Of 10 crystals that contain nitrogen, which reaches an effective hole mass of 0.656 mₑ, within 0.050 mₑ? Calculations with r2SCAN+rVV10 in VASP answer this, one candidate at a time.

The table gives the band gap of every candidate from earlier calculations.

```
candidate	structure	band gap (eV)
AlGa5N6	R3	2.7
AlGa2B3As3N3	P-62m	0.8
AlB2N3	Fmm2	3.4
B4P3N	Imm2	0.5
YGa2BN4	P3m1	1.6
B2PN	P-4m2	0.7
B3AsN2	R32	1.4
ZnSiN2	R3m	1.1
NaCNO	R3m	4.9
Y6ScGaN8	P2/m	0.7
```

Earlier results for crystals that contain nitrogen show that a larger band gap mostly goes with a larger effective hole mass. This guides the choice of candidates. The search starts with Y6ScGaN8, which gives 0.419 mₑ. The result lies below the target, so ZnSiN2 is tried next, as its band gap is larger (1.1 eV). It gives 0.677 mₑ. That is close enough to the target, and this crystal is the one looked for.